For LiGaO2 (I4_1/amd), we look for the thickness of a film with (001) faces that gives an electron affinity of 3.72 eV within 0.03 eV, using r2SCAN calculations in VASP 6.6.1. The structures come from a prior relaxation with PBEsol. We restrict the calculations to the settings 4.3, 6.4, 8.5 and 10.7 Å, since the setup admits no others.

Starting at 10.7 Å, we find 3.67 eV.

The first run uses the outermost setting and returns a value that is too low, so every remaining candidate lies on one side of it. The next run uses 8.5 Å and gives 3.74 eV.

The result meets the target of 3.72 eV within the tolerance, so the search stops here.